Target band gap among crystals of space group Pn-3m

This section searches 8 crystals of space group Pn-3m for a band gap of 1.0 eV ± 0.2 eV. Calculations use LDA in GPAW, one candidate at a time. Before the property calculations, each structure was relaxed with PBE. The following table lists the known mean atomic mass of each candidate.

| candidate | mean atomic mass (u) |
|---|---|
| SiC2N4 | 15 |
| In2O | 82 |
| GeC2N4 | 22 |
| Ag2O | 77 |
| Cu2O | 48 |
| Hg2O | 139 |
| Na2O | 21 |
| Mg3P2 | 27 |

In earlier results for crystals of space group Pn-3m, mean atomic mass and band gap mostly move in opposite directions: a higher mean atomic mass means a smaller band gap. This informs which candidate is tried.

First calculated: Hg2O, with a band gap of 0.0 eV. This is too low, so a crystal with a lower mean atomic mass is next: In2O, with 82 u. It gives 0.0 eV. Below target. A candidate with a lower mean atomic mass is taken: Cu2O, mean atomic mass = 48 u, giving 0.5 eV. Too low. Next candidate with a lower mean atomic mass: Mg3P2 (27 u), result 1.0 eV. This crystal is the one that was looked for.